This part concerns ZnO (zinc blende). Using PW91 calculations in FLEUR, I search for the biaxial strain in the (001) plane at which its minimum direct gap is 0.680 eV, give or take 0.007 eV. I did not relax the structures in this step. They come from an earlier relaxation with PBEsol. I can only run calculations at the following settings: 0, +0.75, +1.5 and +2.25 %.

At 0 % I get 0.730 eV. Since the first value, taken at one end of the available settings, was too high, the remaining candidates all lie on a single side. Next comes +0.75 %, and it gives 0.693 eV. The change was in the right direction but too small. At +1.5 %, further along, the result is 0.660 eV. I end this search without a setting that fits. The results for the neighbouring settings +0.75 % and +1.5 % lie on either side of 0.680 eV, yet both fall outside the tolerance. I report +0.75 % as the closest, with 0.693 eV, and note that a straight line between the two results would reach the target at about +1.05 %.